We want to find the share of Al replaced by Ga at which Zn2Al3InO8 (Cm) has a band gap of 1.196 eV, within 0.050 eV. The runs are done with PBE in Quantum ESPRESSO. Keep in mind that calculations are available only at 0, 33.3, 66.7 and 100 %, so the answer has to be one of these settings.

The calculation at 66.7 % comes out at 1.539 eV. Too high. To learn which direction helps, we make a second run at 33.3 % and obtain 1.839 eV. Moving away from the target tells us to reverse. A run at 100 % yields 1.177 eV. The target is met within the tolerance, and the search is complete.

The following table gathers every run from the steps above, in the order they were made.

```
share replaced (%)  band gap (eV)
66.7                        1.539
33.3                        1.839
100                         1.177
```